The mean nearest-neighbour distance of InN (zinc blende) was calculated with VASP at the r2SCAN level for several values of the thickness of a film with (110) faces, until a value of 2.0925 Å was reached within 0.0020 Å. The search is limited to the values 5.4, 8.9, 12.5 and 16.1 Å, at which calculations can be performed.

The search was started at 8.9 Å, where 2.1209 Å was found.

As the result exceeded the target and one run does not indicate the direction, a second calculation was performed at 16.1 Å, yielding 2.1394 Å.

As the last step had been taken in the wrong direction, the setting was changed to 5.4 Å on the opposite side, where 2.0918 Å was obtained.

This result agrees with the target within the tolerance, so that no further runs were required.

For reference, the runs discussed above are tabulated below in the order in which they were made.

```
thickness (Å)  mean nearest-neighbour distance (Å)
8.9                                         2.1209
16.1                                        2.1394
5.4                                         2.0918
```